Which thickness of a film with (110) faces gives KCl (rock salt) a band gap of 4.00 eV? A deviation of up to 0.02 eV is accepted. The band gap is calculated with PBE in CP2K. Calculations can be done for 6.8, 11.3, 15.8 and 20.3 Å and for no other setting.

The first setting tried is 11.3 Å. It yields 4.25 eV. The result lies above the target. Which way to move is not yet clear, so a second run follows at 15.8 Å. It gives 4.30 eV. The direction was wrong. We turn to 6.8 Å, on the other side, which gives 4.01 eV. This is within the tolerance. The search ends.